This search goes through 13 crystals of four elements to find one with a formation energy of -0.672 eV/atom within 0.100 eV/atom. Candidates are calculated one by one using r2SCAN in VASP. We start from the mean nearest-neighbour distance of each candidate, which earlier calculations provide. The table shows the values.

```
candidate           mean nearest-neighbour distance (Å)
Mg2Cd4Se3S3 (P3m1)                                 2.54
NaHf2FeO6 (Amm2)                                   2.01
HfSnPb2O6 (I4mm)                                   2.14
NbInPb2O6 (P4/mmm)                                 2.16
Hf5PCN3 (Cm)                                       2.25
Al2GaSb2P (Imm2)                                   2.48
Ti2PtMoSi4 (Pm)                                    2.44
CaLaAlO4 (I4mm)                                    2.06
SrTi3Pb2O9 (Amm2)                                  2.02
ZnAlNO (Pmc2_1)                                    1.86
CuAg2AsS4 (Aem2)                                   2.29
Cs2AlGaS4 (C2)                                     2.62
Y3Sc3FeP2 (Amm2)                                   2.76
```

We can use a trend from earlier results here. For crystals of four elements, those with a larger mean nearest-neighbour distance mostly also have a higher formation energy.

The first candidate is HfSnPb2O6, and its formation energy comes out as -2.240 eV/atom. That is too low, so we move to a crystal with a larger mean nearest-neighbour distance: Mg2Cd4Se3S3, at 2.54 Å. It gives -1.026 eV/atom. Drawing a straight line through the last two points, we expect the target near a mean nearest-neighbour distance of 2.66 Å. We pick Cs2AlGaS4 (2.62 Å), the nearest remaining, and get -1.412 eV/atom. The result for Cs2AlGaS4 breaks the rule of thumb, a reminder that the mean nearest-neighbour distance is not the only factor. The search continues. Since the result is too low, the next candidate should have a larger mean nearest-neighbour distance. We take Y3Sc3FeP2 (2.76 Å) and get -0.720 eV/atom. Y3Sc3FeP2 gives -0.720 eV/atom, close enough to -0.672 eV/atom, so we stop here after four runs.